**Which of the crystals of space group I2_12_12_1 has the wanted band gap?**

We look for a crystal with a band gap of 1.64 eV, within 0.10 eV. There are 11 crystals of space group I2_12_12_1 to choose from. Each candidate is calculated on its own, with r2SCAN in the unnamed plane-wave code. Earlier calculations provide one more number per candidate, the mean nearest-neighbour distance. See the table.

```
candidate  mean nearest-neighbour distance (Å)
ZnSiSbAs                                 2.466
LiGaSeS                                  2.360
AsNO                                     1.738
MgGeAsP                                  2.418
MgSnAsP                                  2.557
SiGe2SnC4                                1.962
ZnSnAsP                                  2.443
MgPbAsP                                  2.588
ZnSiAsP                                  2.318
ZnGeAsP                                  2.375
PNO                                      1.574
```

Earlier results for crystals of space group I2_12_12_1 show a pattern. Those with a larger mean nearest-neighbour distance mostly have a smaller band gap. This guides our choice. The first candidate is PNO. The calculation gives 5.81 eV. Too high. We move to a larger mean nearest-neighbour distance and choose ZnSnAsP, whose mean nearest-neighbour distance is 2.443 Å. The result is 0.75 eV. A straight line through the last two results reaches the target at a mean nearest-neighbour distance of about 2.290 Å. The nearest remaining candidate is ZnSiAsP, with 2.318 Å. We get 1.41 eV. Too low. We move to a smaller mean nearest-neighbour distance and choose SiGe2SnC4, whose mean nearest-neighbour distance is 1.962 Å. The result is 1.74 eV. The result for SiGe2SnC4 is 1.74 eV. This is within the tolerance, so the search ends after four runs.